Which pressure gives La2SnS2N2 (P-6m2) a density of 5.96 g/cm³, within 0.01 g/cm³? Runs with PET-OMAD-S in UPET settle this. The available settings are 0, 1, 2 and 3 GPa. Runs cannot be performed anywhere else.

At 0 GPa the result is 5.76 g/cm³. At present the value is too low. It is known that pressure raises the density, so the search moves to 1 GPa. This gives 5.83 g/cm³. A linear estimate from the last two runs puts the target near 2.9 GPa. We take the closest setting, 3 GPa, and obtain 5.96 g/cm³. That lies within the tolerance, and the search is complete after three runs.